This search goes through 15 crystals of space group I4/mmm that contain bismuth for a formation energy of -0.697 eV/atom, within 0.050 eV/atom. PET-OMAD-S calculations in UPET 0.3.1 treat one candidate at a time.

Each candidate's volume per atom is already known from earlier calculations, as listed below.

\begin{tabular}{lr}
\hline
candidate & volume per atom (Å³) \\
\hline
Rb5Sr2Bi3 & 46.2 \\
CaLaBi & 32.8 \\
InBi3N4 & 15.5 \\
Ca2Bi & 32.0 \\
NaYBi & 31.5 \\
GaTl5Bi6 & 28.8 \\
La2Bi & 33.1 \\
Ba2Bi & 43.2 \\
AlTl5Bi6 & 29.0 \\
InBi2N3 & 15.6 \\
Sr2Bi & 37.8 \\
Sr5CaBi2N2 & 26.8 \\
BaCaPd4Bi4 & 25.4 \\
Zr4Bi4C & 31.5 \\
InTl5Bi6 & 29.3 \\
\hline
\end{tabular}

Among crystals of space group I4/mmm that contain bismuth, a larger volume per atom has mostly gone with a lower formation energy in earlier results. The choice follows this trend. NaYBi comes first. Its formation energy is -0.488 eV/atom. Above the target. CaLaBi has a larger volume per atom, 32.8 Å³, and gives -0.717 eV/atom. This crystal meets the target of -0.697 eV/atom, and the search ends after two runs.